Screening crystals of space group F-43m for a given value of density

The task is to find, among 15 crystals of space group F-43m, a crystal whose density lies within 0.300 g/cm³ of 2.396 g/cm³. Candidates are calculated one after the other with LAK in VASP.

For every candidate, the mean atomic mass is known in advance. The values are as follows.

```json
[
  {"candidate": "RbKCrF6", "mean atomic mass (u)": 32.28},
  {"candidate": "BaSrHfSnO6", "mean atomic mass (u)": 61.81},
  {"candidate": "Li2GaAu", "mean atomic mass (u)": 70.14},
  {"candidate": "BaSrHfPbO6", "mean atomic mass (u)": 70.66},
  {"candidate": "SrLiZrNbO6", "mean atomic mass (u)": 37.47},
  {"candidate": "Na4WMoO8", "mean atomic mass (u)": 35.70},
  {"candidate": "Li2GaIr", "mean atomic mass (u)": 68.96},
  {"candidate": "TiGeO4", "mean atomic mass (u)": 30.75},
  {"candidate": "TiSiO4", "mean atomic mass (u)": 23.32},
  {"candidate": "TaPbSbO6", "mean atomic mass (u)": 67.32},
  {"candidate": "HfSiO4", "mean atomic mass (u)": 45.10},
  {"candidate": "NbWMo2", "mean atomic mass (u)": 117.16},
  {"candidate": "ZrSiO4", "mean atomic mass (u)": 30.55},
  {"candidate": "AlCu2Ru", "mean atomic mass (u)": 63.79},
  {"candidate": "KLaHfTiO6", "mean atomic mass (u)": 50.04}
]
```

The search is guided by earlier results for crystals of space group F-43m, in which those with a higher mean atomic mass mostly also have a higher density. TiSiO4 is calculated first. Its density is 1.871 g/cm³. The result is too low. Turning to a higher mean atomic mass, the next candidate is ZrSiO4 (30.55 u), which gives 2.164 g/cm³. The crystal therefore meets the condition, and no further candidates need to be checked.